### Search over biaxial strain in the (001) plane for a chosen mean nearest-neighbour distance of V4Pd5Pt3 (C2)

I looked for the biaxial strain in the (001) plane that gives V4Pd5Pt3 (C2) a mean nearest-neighbour distance of 2.659 Å, allowing 0.002 Å either way. The calculations use PET-OMat-S in UPET. The available runs cover 0, +1.5, +3 and +4.5 % and nothing in between.

At 0 % the result is 2.676 Å. My first run used a setting at one end of the available range, and the value came out too high. That left only the settings on one side. I ran +1.5 % next, and it gave 2.673 Å.

That moved toward the target without reaching it. Next is +3 %, further on, which gives 2.658 Å. This lies close enough to the target of 2.659 Å, and I stopped after three runs.